### Finding the strain along [100] under uniaxial stress that gives Mg2NiO3 (Immm) a target mean nearest-neighbour distance

For Mg2NiO3 (Immm), the strain along [100] under uniaxial stress is changed until the mean nearest-neighbour distance comes to 2.0890 Å, within 0.0006 Å. Method: HSE06. Program: the unnamed code. Runs are available only at -1.5, -1, -0.5 and 0 %.

At 0 %, the first run gives 2.0902 Å. The value is too high, and stretching a crystal usually moves its atoms apart. So -1 % comes next. It gives 2.0827 Å. The results at -1 % and 0 % bracket the target. The next run is at -0.5 %, which lies between. Result: 2.0871 Å. Neither -0.5 % nor 0 % gives a result within the tolerance, though 2.0890 Å lies between the two. The best available is 0 %, which gives 2.0902 Å. Interpolating linearly gives about -0.19 % for the target.